At which biaxial strain in the (0001) plane does Sr2HgB2O6 (R-3m) have a density of 5.54 g/cm³? A deviation of up to 0.01 g/cm³ is accepted. The search uses PBE calculations run in Quantum ESPRESSO 7.5. Runs are possible only at the following settings: -3, -2, -1 and 0 %.

A first run at 0 % gives 5.50 g/cm³.

The last result was too low. It follows from physics that stretching a crystal usually lowers its density. The search accordingly proceeds to -1 %. The run gives 5.56 g/cm³. Between -1 % and 0 % there is no further setting. Their results enclose the target of 5.54 g/cm³. Each result is outside the tolerance. The nearest is -1 %. It gives 5.56 g/cm³. The target would be reached at about -0.7 % on a straight line.